## The lattice parameter c of Si2Ge (Imma) as a function of pressure: locating a target value

This protocol describes a search for the pressure at which the lattice parameter c of Si2Ge (Imma) equals 5.40 Å within 0.01 Å. All runs use LDA in VASP 6.6.1. For this question, only the settings 0, 1.5, 3, 4.5 and 6 GPa are open to us in the runs.

We start at 0 GPa and obtain 5.49 Å. Known from physics: pressure usually shortens the lattice parameters. With the current value too high, the search moves to 3 GPa and obtains 5.43 Å.

A straight line through the two latest points gives about 4.5 GPa. We run the nearest available setting, 4.5 GPa, and get 5.40 Å. The target is reached within the tolerance after three runs, and the search is complete.